Among 12 films with (010) faces, the one sought has an ionisation energy of 5.617 eV, allowing 0.100 eV. Its ionisation energy is obtained candidate by candidate with PBEsol in GPAW.

Earlier calculations give the mean nearest-neighbour distance of each candidate, as listed below.

| candidate | crystal structure | film | mean nearest-neighbour distance (Å) |
|---|---|---|---|
| SrCaSi(010) | Pnma | 9.8 Å | 2.984 |
| KCSN(010) | Pbcm | 6.6 Å | 1.685 |
| SnPb2TeSe2(010) | Imm2 | 9.3 Å | 2.937 |
| AgBi2S3Br(010) | P2_1/m | 8.0 Å | 2.555 |
| ZnGeN2(010) | Pna2_1 | 12.8 Å | 1.881 |
| Nb2AsP(010) | Pc | 14.3 Å | 2.509 |
| Pb6SeS5(010) | C2/m | 12.6 Å | 2.758 |
| Si3Ge4C(010) | Cm | 9.4 Å | 2.166 |
| GaAgSeS(010) | Cc | 4.1 Å | 2.352 |
| Al4As3P(010) | Cm | 7.9 Å | 2.391 |
| Ge2N2O(010) | Cmc2_1 | 5.8 Å | 1.776 |
| Y4InN5(010) | Immm | 9.7 Å | 2.332 |

In earlier results for films with (010) faces, crystals whose mean nearest-neighbour distance is larger mostly had a lower ionisation energy. The search follows this rule within the family. The first candidate is AgBi2S3Br(010), with an ionisation energy of 5.170 eV. Since the result falls short of the target, GaAgSeS(010) follows, its mean nearest-neighbour distance being smaller at 2.352 Å. The result is 6.118 eV. On a straight line through the previous two results, the target falls at a mean nearest-neighbour distance of about 2.459 Å. Next is Nb2AsP(010) (2.509 Å), giving 4.099 eV. A straight line through the last two results puts the target at a mean nearest-neighbour distance of about 2.391 Å. Of the remaining candidates, Al4As3P(010) comes nearest (2.391 Å) and gives 5.607 eV. This crystal matches the target of 5.617 eV and is the one that was looked for. The search ends after four runs.